This section finds the number of layers that gives WS2 (P6_3/mmc) a band gap of 1.846 eV. The tolerance is 0.040 eV. rev-vdW-DF2 calculations in CP2K are used. All structures had first been relaxed using r2SCAN+rVV10. The available settings are 1, 2, 3 and 5 layers. No other settings can be run.

A first calculation at 3 layers yields 1.249 eV. This lies below the target. A second setting, 2 layers, is tried to find the direction. The result is 1.437 eV. We go further in the same direction, to 1 layer. The result is 1.851 eV. This is within the tolerance, so the search ends.

The full list of runs is given below, in run order.

```json
[
  {"layers": 3, "band gap (eV)": 1.249},
  {"layers": 2, "band gap (eV)": 1.437},
  {"layers": 1, "band gap (eV)": 1.851}
]
```